## Screening crystals of space group P-3m1 for a set formation energy

Among 9 crystals of space group P-3m1, we are looking for one whose formation energy is -3.252 eV/atom, to within 0.050 eV/atom. Each candidate is calculated in turn with r2SCAN in VASP. Here are the values of mean nearest-neighbour distance for the candidates, known from earlier calculations.

\begin{tabular}{lr}
\hline
candidate & mean nearest-neighbour distance (Å) \\
\hline
In2CuAuSn4 & 2.80 \\
AlAu2BiO4 & 2.07 \\
SnPb2Te2S & 3.09 \\
MgHfAl2O6 & 1.89 \\
Zn3TeSe2 & 2.69 \\
HfTaN2 & 2.25 \\
SrSn2Sb2 & 3.07 \\
W2MoSe9 & 2.45 \\
SnPb2Se3 & 3.05 \\
\hline
\end{tabular}

When choosing among crystals of space group P-3m1, it helps that a larger mean nearest-neighbour distance has mostly gone with a higher formation energy in earlier results for such crystals. We let this guide the search.

Starting with HfTaN2, we find a formation energy of -1.282 eV/atom. That is too high, so next we take a crystal with a smaller mean nearest-neighbour distance: MgHfAl2O6, whose mean nearest-neighbour distance is 1.89 Å. It gives -3.253 eV/atom. This crystal matches the target of -3.252 eV/atom, so the search ends after two runs.